### Adjusting the biaxial strain in the (001) plane to set the maximum zone-centre phonon frequency without LO shift of GeSnO4 (Cmmm)

We sought the biaxial strain in the (001) plane at which GeSnO4 (Cmmm) had a maximum zone-centre phonon frequency without LO shift of 783.36 cm⁻¹, within 1.00 cm⁻¹, and answered the question with PET-MAD-S 1.6 in UPET. No settings other than -0.5, 0, +0.5 and +1 % could be used for the runs.

Starting at 0 %, the calculation gave 802.90 cm⁻¹. The value was too high. Since one run alone did not indicate the direction, a second one followed at +0.5 %, giving 793.19 cm⁻¹. A linear estimate from the last two runs placed the target near +1.01 %. The run was made at the nearest available setting, +1 %, and gave 783.62 cm⁻¹. This result met the target of 783.36 cm⁻¹ within the tolerance, which ended the search after three runs.